We are looking for a crystal among 14 crystals of space group R3m whose mean nearest-neighbour distance is 2.82 Å to within 0.03 Å. The mean nearest-neighbour distance is calculated for one candidate after another, using PBE in the unnamed plane-wave code.

We do not need to calculate the mean atomic mass, because it is already known for all candidates, and the table lists it.

| candidate | mean atomic mass (u) |
|---|---|
| Cd3Hg2Se2S3 | 99 |
| LiZrS2 | 41 |
| MnCdTe2 | 106 |
| AlInSbAs | 85 |
| RuBiO3 | 72 |
| Mg2CuGeO4 | 31 |
| Sn4Se7S | 88 |
| AgBiAsI | 130 |
| ZnHg3Se3S | 117 |
| Mg4TeSe3 | 58 |
| SiSnC2 | 43 |
| Zn4Cd3HgSe8 | 89 |
| HfTi4Cr2N7 | 41 |
| SiPb3 | 162 |

Among crystals of space group R3m, earlier results show that the mean nearest-neighbour distance is mostly larger when the mean atomic mass is higher. This guided which candidate we tried.

1. The first candidate is Mg2CuGeO4, and its mean nearest-neighbour distance comes out as 2.14 Å.
2. Since we are below the target, we look for a higher mean atomic mass. For ZnHg3Se3S it is 117 u, and the result is 2.52 Å.
3. The result is below the target. Following the rule of thumb, we turn to a higher mean atomic mass and try SiPb3 (162 u), which gives 2.80 Å.

This crystal fulfils the target of 2.82 Å. It is the one we were looking for, found after three runs.